**Search among crystals of three elements for a target effective hole mass**

To identify a crystal with an effective hole mass of 1.31 mₑ (tolerance 0.04 mₑ) among 11 crystals of three elements, candidates were calculated sequentially with LDA in Quantum ESPRESSO. Structures were taken from a prior relaxation with r2SCAN.

Values of minimum direct gap for each candidate, from earlier calculations, are listed below.

| candidate | minimum direct gap (eV) |
|---|---|
| TiSiO4 (P-3m1) | 3.23 |
| MgZn3O4 (Pmc2_1) | 1.26 |
| Li2GeS3 (Cmc2_1) | 2.49 |
| Si2SnC3 (P6_3mc) | 2.46 |
| CsTlF3 (Fm-3m) | 2.56 |
| ScTaO4 (I-4m2) | 2.98 |
| CsTlCl3 (Fm-3m) | 1.50 |
| HfSiO4 (P-3m1) | 3.79 |
| Ag2GeS3 (Cmc2_1) | 0.57 |
| Al4AsP3 (Pm) | 1.65 |
| TlGeI3 (R3m) | 0.97 |

Among crystals of three elements, a larger minimum direct gap has mostly been found together with a larger effective hole mass in earlier results. This trend is used to select candidates. Starting with TlGeI3, the result is 0.24 mₑ. The result falls short of the target. The next candidate has a larger minimum direct gap: TiSiO4 (3.23 eV), which gives 1.11 mₑ. The linear estimate is a minimum direct gap of about 3.75 eV. Among the candidates not yet calculated, HfSiO4 is closest with 3.79 eV. It gives 1.34 mₑ. This meets the target of 1.31 mₑ, so the search ends with this crystal after three runs.